For Rb4SeS4 (P-43m), the task is to tune the share of Rb replaced by K until the mean nearest-neighbour distance is 2.83 Å to within 0.01 Å. The calculations were done with PBE in VASP. Keep in mind that runs are only possible at 0, 25, 50, 75 and 100 %, so the answer has to be one of those settings.

I started at 50 % and got 2.80 Å.

The value is below the target, but a single run doesn't show the direction. A second run at 25 % gives 2.81 Å.

The value moved towards the target without reaching it, so 0 %, further along, is next. It comes out at 2.83 Å.

This one is inside the tolerance, which ends the search.

All of the runs mentioned so far are collected here, oldest first:

\begin{tabular}{lr}
\hline
share replaced (\%) & mean nearest-neighbour distance (Å) \\
\hline
50 & 2.80 \\
25 & 2.81 \\
0 & 2.83 \\
\hline
\end{tabular}